### Biaxial strain in the (0001) plane as a handle on the strain normal to the plane of LaCuO2 (R-3m)

The task is to find the biaxial strain in the (0001) plane that brings the strain normal to the plane of LaCuO2 (R-3m) to 0.79 %, within 0.20 %, using HSE06 in the unnamed code. The runs available to us cover -2.4, -1.2, +1.2 and +2.4 %, and nothing in between.

First we try +2.4 %, which gives -1.69 %. With the value too low, and given that a crystal that is stretched in a plane usually gets thinner across it, the next setting to try is +1.2 %. It gives -0.86 %. Put a straight line through the last two results and it crosses the target around -1.2 %. The closest setting on offer is -1.2 %, which gives 0.87 %. Close enough to 0.79 %, and the search ends after three runs.

Below is every run from the steps above, kept in the order they happened.

| strain (%) | normal strain (%) |
|---|---|
| 2.4 | -1.69 |
| 1.2 | -0.86 |
| -1.2 | 0.87 |